We looked for a crystal with a longitudinal speed of sound of 3.3 km/s, give or take 0.1 km/s, among 13 crystals that contain nickel. Candidates were calculated one by one with SevenNet-l3i5 in SevenNet.

Earlier calculations have already provided the mean nearest-neighbour distance for all candidates. They are:

| candidate | structure | mean nearest-neighbour distance (Å) |
|---|---|---|
| NiRuGe4 | R-3m | 2.473 |
| Al4CoNiPt2 | Pm | 2.446 |
| Ni2AgSn2 | P3m1 | 2.606 |
| AlCoNiRe | P4mm | 2.492 |
| Ni3CuAg2Sn2 | Pmm2 | 2.648 |
| HfNiO3 | R3c | 2.046 |
| MnNiBi2 | P-3m1 | 2.750 |
| Ti2Al9NiPt3 | R3 | 2.547 |
| MnFeNiPt | Pmmm | 2.599 |
| NiPt2Ir2 | C2/m | 2.628 |
| Al6NiRh2Ru3 | Immm | 2.574 |
| MnCoNiPd | Pmmm | 2.603 |
| Co2Ni3Si10 | Immm | 2.320 |

Among crystals that contain nickel, a larger mean nearest-neighbour distance has mostly gone with a lower longitudinal speed of sound in earlier results, and the search uses that as a guide.

The first candidate is Al4CoNiPt2, with a longitudinal speed of sound of 5.0 km/s.

The result is above the target, so the next candidate should have a larger mean nearest-neighbour distance. MnNiBi2, with 2.750 Å, comes out at 3.3 km/s.

This crystal is the one we were after, and the search ends.